Finding the strain along [110] under uniaxial stress that gives YN (rock salt) a chosen band gap

The question is which strain along [110] under uniaxial stress brings the band gap of YN (rock salt) to 0.519 eV, within 0.020 eV. Runs with r2SCAN in VASP 6.6.1 are used to find it. Before these calculations, all structures were relaxed with PBEsol. Only the settings -4.5, -3, -1.5 and 0 % are accessible in the calculations.

A first calculation is made at 0 %. It yields 0.555 eV. The first run was made at an extreme setting. Its result was too high. This left only the settings on one side as candidates. The next choice was -1.5 %, which gave 0.472 eV. The target of 0.519 eV is not reached within the tolerance by any available setting. It lies between the results for -1.5 % and 0 %, which are neighbours in the range. The result for 0 % is nearer, at 0.555 eV. A linear estimate puts the target at about -0.7 %.